The question is at which strain along [010] under uniaxial stress the uniaxial stress of Al2B4Sb2As3P (Cm) reaches -3.2 GPa, within 0.6 GPa, and r2SCAN calculations in the unnamed plane-wave code are used to find it. Runs are only possible at -3, -1.5, +1.5 and +3 %, so the answer has to come from one of those settings.

A first calculation at +3 % comes out at 5.0 GPa. Because more stretching needs more tensile stress, a result that is too high points toward -1.5 %. Running that setting gives -2.9 GPa. That is within the tolerance of the target, so the search stops here.